Which of 15 crystals that contain potassium has a band gap of 0.9 eV, within 0.2 eV? The band gap is calculated with PBE+U in SIESTA 5.4.2, one candidate at a time.

Before any calculation, the mean atomic mass of every candidate is at hand:

| candidate | structure | mean atomic mass (u) |
|---|---|---|
| KNaCoF4 | I4mm | 28 |
| KZnF3 | cubic perovskite | 32 |
| KNaNiF4 | I4mm | 28 |
| K2TaNbO6 | Fm-3m | 45 |
| K2TaNbO6 | R3m | 45 |
| K2LiFeF6 | P-3m1 | 25 |
| K2MnF4 | I4/mmm | 30 |
| K2NiO2 | I4/mmm | 34 |
| KNaPdF4 | Fmm2 | 35 |
| K2MgF4 | I4/mmm | 25 |
| CsKMnF6 | F-43m | 38 |
| K2CoF4 | I4/mmm | 30 |
| K2TaSbO6 | Fm-3m | 48 |
| K2NiF6 | Fm-3m | 28 |
| K2TaVO6 | Fm-3m | 41 |

In earlier results for crystals that contain potassium, those with a higher mean atomic mass mostly had a smaller band gap. This rule shapes which candidate comes next.

First up is K2NiO2, with a result of 2.4 eV. That is too high, so the next candidate should have a higher mean atomic mass. The choice is K2TaVO6, whose mean atomic mass is 41 u. It gives 0.8 eV. That result is close enough to the target of 0.9 eV. The search ends with this crystal.